## Selecting from crystals of space group C2/m that contain nitrogen by bulk modulus

Here we search 11 crystals of space group C2/m that contain nitrogen for a bulk modulus of 195.6 GPa within 7.0 GPa. We run PET-OMAD-S calculations in UPET 0.3.1, one candidate after the other.

The following table gives the volume per atom for each candidate, as obtained in earlier calculations.

| candidate | volume per atom (Å³) |
|---|---|
| MgPbC2N4 | 13.65 |
| Sc5Ga2N7 | 10.67 |
| Sc4AlN5 | 10.60 |
| SiGe4SnN8 | 10.20 |
| MgGeC2N4 | 12.04 |
| MgSnC2N4 | 13.17 |
| YSc4N5 | 11.79 |
| HfTiN2 | 10.42 |
| Sc5In2N7 | 11.55 |
| Zr2HfN3 | 11.64 |
| Al5GaN6 | 8.48 |

For crystals of space group C2/m that contain nitrogen, earlier results give a useful rule: the volume per atom and the bulk modulus mostly move in opposite directions, so a larger volume per atom points to a lower bulk modulus. We let this guide the search.

Our first calculation is for SiGe4SnN8, with a result of 223.7 GPa. The result is above the target, so the next candidate should have a larger volume per atom. We take Sc5Ga2N7, whose volume per atom is 10.67 Å³, and get 204.1 GPa. Too high. We therefore choose Sc5In2N7, with a larger volume per atom of 11.55 Å³, and obtain 191.4 GPa. This result agrees with 195.6 GPa within the tolerance, and the search ends with this crystal after three runs.